The task is to locate the biaxial strain in the (001) plane at which GaAl3N4 (Pm-3m) reaches a density of 4.803 g/cm³, with a tolerance of 0.006 g/cm³. Calculations were done with PBE in Quantum ESPRESSO 7.5. Only the following settings can be checked: 0, +0.75, +1.5 and +2.25 %.

Run 1 was made at 0 % and gave 4.887 g/cm³. At this stage the value is too high. Given that stretching a crystal usually lowers its density, +1.5 % is the setting to try. It returns 4.802 g/cm³. This lies within tolerance of the target of 4.803 g/cm³, and the search ends after two runs. An exact value of 4.803 g/cm³ would correspond to roughly +1.482 %, interpolated between runs.